The question addressed here is which pressure gives W2Te2SeS (P3m1) a lattice parameter a of 3.3686 Å, to within 0.0010 Å. Runs are carried out with rev-vdW-DF2 in VASP. Runs may be carried out at 0, 0.5, 1 and 2 GPa, and at no other settings.

The first run, at 0.5 GPa, gives 3.3751 Å. The value so far is too high. Since pressure usually shortens the lattice parameters, the next setting lies on the side this indicates, and 2 GPa gives 3.3580 Å. The last two points, joined by a straight line, meet the target at around 1.07 GPa. Taking the nearest available setting, 1 GPa, the result is 3.3687 Å. With this the target of 3.3686 Å is met to within tolerance, and no further runs are needed.